Sought here is the biaxial strain in the (001) plane at which Al7InN8 (P4/mmm) attains a density of 4.764 g/cm³, within 0.008 g/cm³, as calculated with PET-MAD-S 1.6 in UPET. Calculations can only be run at 0, +1, +2 and +3 %.

The search begins at +2 %, which gives 4.712 g/cm³. It is known that stretching a crystal usually lowers its density. As the current value is too low, the next setting is +1 %, and it gives 4.767 g/cm³. This lies within the tolerance, and the search ends here.